# Search over share of Sc replaced by Mn for a specified lattice parameter a of BaSc4Si3 (P4/mmm)

At what share of Sc replaced by Mn does BaSc4Si3 (P4/mmm) have a lattice parameter a of 4.5984 Å, within 0.0040 Å? This is determined by calculation, using PBE in the unnamed plane-wave code. The settings that can be calculated are 0, 6.25, 12.5 and 25 %. Values in between cannot be run.

The initial run was made at 25 % and gave 4.5245 Å. Because the first setting was at the edge of the range and its value was too low, the remaining settings all lie in one direction. 12.5 % follows and returns 4.5620 Å. A straight line through the last two runs reaches the target at about 0.4 %. The nearest available setting is 0 %, which gives 4.6001 Å. That lies within tolerance, and no further runs are needed.